We used the unnamed code with PBEsol to work out which share of N replaced by C gave TiMo3N4 (P-6m2) a lattice parameter a of 2.910 Å, allowing 0.004 Å either way. Only the settings 0, 25, 50, 75 and 100 % are admissible for the calculations.

At 50 %, the starting point, the calculation gave 2.870 Å. Since the result was too low and one run said nothing about the direction, the next run went at 0 %. It came out at 2.827 Å.

A straight line through the last two runs reached the target at about 97 %. The nearest setting available was 100 %, and it gave 2.911 Å. That fell inside the tolerance, and we were done after three runs.